Target: a change in volume per atom of −2.0 % for AlAs (zinc blende), within 0.1 %. Setting varied: pressure. Each run is calculated with GFN1-xTB in tblite 0.8.0. Calculations can be performed at 0.5, 1, 1.5 and 2 GPa only.

A first calculation at 2 GPa gives −2.6 %. Only settings on one side of the first run remain, since that run sat at the end of the range and fell below the target. Running 1.5 GPa gives −2.0 %. This value is close enough to the target, and the search stops here.